CsPbBr3 (cubic perovskite): density against share of Br replaced by I

Question: at which share of Br replaced by I does the density of CsPbBr3 (cubic perovskite) reach 4.639 g/cm³, within 0.007 g/cm³? We answer this with r2SCAN calculations in VASP. Runs can be done at 0, 33.3, 66.7 and 100 % and nowhere else. Any answer has to come from one of these settings.

Starting point: 0 %. This gives 4.585 g/cm³. Run one sat at the edge of the available settings. The value it gave was too low. So the search can only move one way from here. Next up is 66.7 %, which gives 4.659 g/cm³. A straight line through the last two runs reaches the target at about 49 %. The nearest available setting is 33.3 %, which gives 4.624 g/cm³. The target of 4.639 g/cm³ lies between the results for 33.3 % and 66.7 %. These two settings are neighbours. Neither result falls within the tolerance. The nearest is 33.3 %, at 4.624 g/cm³. A linear estimate puts the matching setting at about 48 %.